Goal: among 8 films with (11-20) faces, one with a surface energy of 0.45 J/m², within 0.06 J/m². The surface energy is calculated per candidate with SevenNet-l3i5 in SevenNet. The following table gives the mean nearest-neighbour distance of the candidates, taken from earlier calculations.

| candidate | crystal structure | film | mean nearest-neighbour distance (Å) |
|---|---|---|---|
| Ti2VCN2(11-20) | P3m1 | 5.9 Å | 1.94 |
| Al4C3(11-20) | R-3m | 5.0 Å | 1.94 |
| Ti2O(11-20) | CdI2 type | 7.4 Å | 2.05 |
| CoCu(11-20) | WC type | 4.9 Å | 2.36 |
| Al2GaAs2P(11-20) | P3m1 | 5.9 Å | 2.40 |
| CrSb(11-20) | NiAs type | 8.0 Å | 2.68 |
| In3As2P(11-20) | P3m1 | 6.4 Å | 2.63 |
| Ga3In2As5(11-20) | R3m | 6.3 Å | 2.51 |

The search is guided by earlier results for films with (11-20) faces: where the mean nearest-neighbour distance is larger, the surface energy is mostly lower. Starting with Al4C3(11-20), we get 1.76 J/m². Since the value is above the target, the next choice is Ga3In2As5(11-20), whose mean nearest-neighbour distance is larger at 2.51 Å. The result is 0.48 J/m². This crystal is the one that was looked for, and the search ends.